# Selection of a crystal with a target Debye temperature from crystals of three elements

A Debye temperature of 230.07 K, within 10.00 K, was sought among 10 crystals of three elements by calculating one candidate at a time with SevenNet-0 in SevenNet. The mean atomic mass of each candidate is already known and is listed below.

| candidate | mean atomic mass (u) |
|---|---|
| TiReGe (P-62m) | 102.24 |
| BaSrAl8 (Cmmm) | 44.08 |
| RbZnF3 (cubic perovskite) | 41.57 |
| Ag6AuPd (P4/mmm) | 118.83 |
| Al4BP5 (Cm) | 27.36 |
| ZnCdO2 (P3m1) | 52.45 |
| Fe3Co2Pt (P4/mmm) | 80.08 |
| Mn2CdO4 (I4_1/a) | 40.90 |
| ZnSiN2 (P-6m2) | 30.37 |
| Al2SbP (P-4m2) | 51.67 |

For crystals of three elements, earlier results indicate that the Debye temperature is mostly lower where the mean atomic mass is higher. This was taken into account when the candidates were chosen.

The first candidate is Mn2CdO4, whose Debye temperature was calculated as 360.02 K. Too high a result led to the choice of a crystal with a higher mean atomic mass, namely Fe3Co2Pt (80.08 u), which yielded 332.42 K. The target having been exceeded, TiReGe was chosen for its higher mean atomic mass of 102.24 u. Its calculation gave 246.94 K. A crystal with a higher mean atomic mass was needed after this high value, and Ag6AuPd, at 118.83 u, was calculated, giving 163.95 K. A mean atomic mass between 102.24 u and 118.83 u was indicated for the wanted crystal by the results obtained so far and by the rule that guided the search. No remaining candidate has a mean atomic mass within that range, and the search was concluded with no crystal found after four runs. The closest value among the crystals examined was 246.94 K, for TiReGe.